Identifying a crystal with a specified change in volume per atom among point defects in crystals that contain antimony

The aim of this search is to find which of 12 point defects in crystals that contain antimony has a change in volume per atom of 0.5 %, within 0.1 %. The change in volume per atom is calculated for one candidate at a time with rev-vdW-DF2 in VASP 6.6.1. The distance to the site's neighbours of each candidate is known from earlier calculations and is listed below.

| candidate | crystal structure | defect | mean distance to neighbours (Å) |
|---|---|---|---|
| NbSbI | P-6m2 | 25% Te | 2.76 |
| Ge2Sb4Te7Se | Pm | I-doped, cell of 28 atoms | 3.19 |
| GeBi3SbTe7 | P3m1 | I-doped, cell of 36 atoms | 3.26 |
| SbSeI | Pnma | 12.5% Te | 3.03 |
| BiSbTe2Se | C2/m | 25% Br | 3.09 |
| SnSb2Te2Se2 | R3m | As-doped, cell of 28 atoms | 2.80 |
| BSbN2 | P3m1 | 6.25% Se | 2.80 |
| GaGe2SbTe5 | P3m1 | 20% P | 2.77 |
| Sb2TeSe2 | R-3m | Si-doped, cell of 35 atoms | 2.87 |
| Bi2Sb2Te5Se | Cm | S-doped, cell of 30 atoms | 2.78 |
| GeSb2Te2Se2 | R3m | Cl-doped, cell of 28 atoms | 3.08 |
| Ge2BiSbTe5 | R3m | 12.5% Cu | 2.55 |

Among point defects in crystals that contain antimony, earlier results indicate that a larger distance to the site's neighbours mostly goes with a larger change in volume per atom. The selection of candidates is guided accordingly.

1. The first candidate is SbSeI with 12.5% Te, whose change in volume per atom comes out as −0.6 %.
2. Because the result is too low, a candidate with a larger distance to the site's neighbours followed, namely BiSbTe2Se with 25% Br with 3.09 Å. The calculated value is 0.8 %.
3. From a linear estimate through the last two points, a distance to the site's neighbours of about 3.08 Å is expected to meet the target. Cl-doped GeSb2Te2Se2, with 3.08 Å, lies closest, and it gave 0.5 %.

This crystal is therefore the one sought, and the search is concluded after three runs.